To settle which pressure yields a lattice parameter a of 3.5702 Å for HfO2 (P4_2/nmc), within 0.0020 Å, a series of PBE calculations was run in VASP. Runs are available at 0, 2, 4 and 8 GPa and at no other settings.

The search begins at 2 GPa, where the result is 3.5791 Å. It is known that pressure usually shortens the lattice parameters. Since the value found so far is too high, the search shifts accordingly to 4 GPa, where the result is 3.5698 Å.

With that, the target of 3.5702 Å is met within the tolerance, and two runs turned out to be enough. To reach exactly 3.5702 Å, interpolation between the runs points to about 3.91 GPa.